Tuning the lattice parameter a of Rb2Se (antifluorite) through the share of Se replaced by Te

The share of Se replaced by Te is varied until the lattice parameter a of Rb2Se (antifluorite) lies within 0.0200 Å of 8.2854 Å. The lattice parameter a is obtained with PBEsol in VASP. Only the settings 0, 33.3, 66.7 and 100 % are available for calculation.

The first run, at 100 %, gives 8.4379 Å. At the starting setting, which lies at one end of the range, the value came out too high. All remaining candidates lie on one side of this setting. Of these, 66.7 % was run next. Its result is 8.2772 Å. The deviation from 8.2854 Å is within the tolerance. In total, the search took two runs.